For Ga2SnTe (I-42d), find the strain along [100] under uniaxial stress that gives a mean nearest-neighbour distance of 2.653 Å, to within 0.001 Å. You compute each setting with PBEsol in VASP 6.6.1. You can run the calculation only at -1.5, 0, +1.5 and +3 %.

Run one uses −1.5 % and returns 2.644 Å.

So far the result is too low. We know that stretching a crystal usually moves its atoms apart. This tells us which side to search, and the next run uses +1.5 %, which gives 2.652 Å. The value is within the tolerance, and the search ends after two runs.